Searching crystals of space group R-3m for a set minimum direct gap

Which of 14 crystals of space group R-3m had a minimum direct gap of 5.0 eV, within 0.2 eV? We calculated one candidate after another with HSEsol in the unnamed code. The structures had been relaxed beforehand with PBEsol. The mean atomic mass was already known for each candidate and is listed below.

| candidate | mean atomic mass (u) |
|---|---|
| K4CdP2 | 47.25 |
| Sc3GaN4 | 32.58 |
| LiAlO2 | 16.48 |
| Sc3InN4 | 38.21 |
| Mg3Zn2O5 | 28.37 |
| Sc3AlN4 | 27.23 |
| Mg3ZnO4 | 25.29 |
| AlCuSe2 | 62.12 |
| Si4Ge | 36.99 |
| NaAlO2 | 20.49 |
| ZnPbS2 | 84.17 |
| Y3AlN4 | 43.72 |
| InCuO2 | 52.59 |
| K4ZnP2 | 40.53 |

We relied on a trend seen earlier for crystals of space group R-3m, where those with a higher mean atomic mass mostly had a smaller minimum direct gap.

For the first candidate, InCuO2, the minimum direct gap came out as 2.6 eV. To bring the value up, we picked Sc3GaN4, with a lower mean atomic mass of 32.58 u, and obtained 2.7 eV. The result was below the target, so NaAlO2 came next, at a lower mean atomic mass of 20.49 u. It gave 6.7 eV. A straight line through the last two results put the target at a mean atomic mass of about 25.63 u. Of those left, Mg3ZnO4 came nearest, at 25.29 u, and gave 5.1 eV. This crystal was the one sought, which ended the search.